**Tuning the volume per atom of BaSrTi2O6 (P4/mmm) through the strain along [110] under uniaxial stress**

We searched for the strain along [110] under uniaxial stress that gave BaSrTi2O6 (P4/mmm) a volume per atom of 12.806 Å³, within 0.009 Å³. The calculations used MACE-MPA-0 in MACE. Runs were possible only at -1, 0, +1 and +2 %.

The first run was at 0 %. It gave 12.685 Å³. Stretching a crystal usually gives it more volume. The value so far was too low, so this fixed the side to search. We ran +1 % and obtained 12.742 Å³. The linear estimate from the last two runs was about +2.1 %. The nearest setting we could use was +2 %. There the value was 12.802 Å³. This was within the tolerance. The search stopped.

The table below lists all runs in the order they were made.

\begin{tabular}{lr}
\hline
strain (\%) & volume per atom (Å³) \\
\hline
0 & 12.685 \\
1 & 12.742 \\
2 & 12.802 \\
\hline
\end{tabular}